## Finding the strain along [110] under uniaxial stress that gives SrTiO3 (cubic perovskite) the wanted volume per atom

For SrTiO3 (cubic perovskite), the volume per atom should come to 11.519 Å³, within 0.007 Å³, and the task is to find the strain along [110] under uniaxial stress that does this. Calculations are made with LDA in SIESTA. The calculations can be set up at -0.8, 0, +0.8 and +1.6 %, and at no other settings.

The run at +1.6 % comes out at 11.570 Å³. The value so far is too high. Since stretching a crystal usually gives it more volume, the next run moves to 0 %, which gives 11.474 Å³. Linearly, the last two runs point to about +0.75 %. The run at +0.8 %, as close as the settings allow, gives 11.522 Å³. This lies within the tolerance of the target, so the search ends here.